# Elastic constant C44 among crystals of space group P3m1 that contain oxygen

Search among 12 crystals of space group P3m1 that contain oxygen for an elastic constant C44 of 51 GPa, within 2 GPa. Each elastic constant C44 is calculated separately, with MACE-MPA-0 in MACE. Each candidate has a known formation energy from earlier work. The values are these:

```
candidate    formation energy (eV/atom)
MgZn5O6                         -1.7711
LuBiO3                          -2.5134
CdCu5O6                         -0.6251
HfTa3C2O2                       -1.0275
GdScO3                          -3.5463
LaGdSeO2                        -3.2036
Mg4HfGeO8                       -2.6841
LaGdTeO2                        -3.0086
CaTiSO2                         -2.5826
CaZn3O4                         -1.8504
LaGdSO2                         -3.2638
ZrHfSnPb3O9                     -2.2929
```

Earlier results for crystals of space group P3m1 that contain oxygen show a trend. Those with a higher formation energy mostly have a lower elastic constant C44. This guides the choice.

First candidate: LaGdSeO2, giving 59 GPa. Since the result is too high, the next candidate has a higher formation energy. This is LaGdTeO2, with -3.0086 eV/atom. Its result: 52 GPa. This is the crystal that was sought.